Calculations at the PBE level with VASP were used to find the strain along [100] under uniaxial stress for which the density of Sc2AlInN4 (C2/m) equals 5.307 g/cm³ to within 0.005 g/cm³. Runs can be performed only at the settings 0, +0.8, +1.6 and +2.4 %, and no intermediate values are accessible.

A first run at 0 % gave 5.344 g/cm³. The value obtained so far was too high. Since stretching a crystal usually lowers its density, the search moved to +0.8 %, which gave 5.318 g/cm³.

As the target had not yet been reached, the setting was moved further to +1.6 %, where 5.291 g/cm³ was obtained. Although the target of 5.307 g/cm³ is bracketed by the results for the neighbouring settings +0.8 % and +1.6 %, both deviate from it by more than the tolerance. The best agreement is found for +0.8 %, with 5.318 g/cm³. By linear interpolation, the target would be reached at roughly +1.13 %.